Suppose we need ScAl2GaN4 (P-42m) with a density of 3.895 g/cm³, within 0.005 g/cm³. Which biaxial strain in the (001) plane achieves this? Calculations with MACE-MPA-0 in MACE will tell. Calculations are available only at the following settings: 0, +1.2, +2.4 and +3.6 %.

At 0 %, the first result is 3.938 g/cm³. So far the result is too high. We know that stretching a crystal usually lowers its density. Following that, the next run uses +2.4 % and yields 3.861 g/cm³. The linear estimate from the last two runs is about +1.3 %. Taking the nearest setting, +1.2 %, we find 3.896 g/cm³. We have reached the target of 3.895 g/cm³ within the tolerance, so we stop.